Of 10 crystals of space group I-4m2 that contain nitrogen, one with a maximum zone-centre phonon frequency without LO shift of 1045 cm⁻¹, within 20 cm⁻¹, is sought. Each candidate is calculated in turn with PET-MAD-S 1.6 in UPET. For each candidate, the mean nearest-neighbour distance is already available from earlier calculations:

```
candidate  mean nearest-neighbour distance (Å)
B3PN2                                     1.67
Ga2InB2N5                                 1.78
Nb4CN2                                    2.18
Sc2AlInN4                                 2.13
ZrHfTi2N4                                 2.17
LuSc2AlN4                                 2.15
YAl2InN4                                  2.04
YSc2InN4                                  2.26
W4SN                                      2.26
YSc2AlN4                                  2.16
```

Trend for crystals of space group I-4m2 that contain nitrogen from earlier results: larger mean nearest-neighbour distance, mostly lower maximum zone-centre phonon frequency without LO shift. The candidates are chosen accordingly.

Run 1, ZrHfTi2N4: 546 cm⁻¹. Below the target, so the choice moves to a smaller mean nearest-neighbour distance. B3PN2 (1.67 Å) gives 1051 cm⁻¹. The target is 1045 cm⁻¹, and this crystal meets it. Total: two runs.